Search over share of As replaced by P for a prescribed formation energy in Al4SbAs3 (Cm)

Calculations with PBE in GPAW were used to find the share of As replaced by P that brings the formation energy of Al4SbAs3 (Cm) to -0.444 eV/atom within 0.004 eV/atom. The computed settings are restricted to 0, 33.3, 66.7 and 100 %.

At 33.3 %, the first calculation yields -0.408 eV/atom. Since the result exceeds the target and one run does not indicate the direction, a second calculation was made at 100 %. It yields -0.471 eV/atom. A straight line through the last two runs reaches the target at about 71 %. The nearest available setting is 66.7 %, which gives -0.444 eV/atom. This value lies within the tolerance of the target, and the search stops here.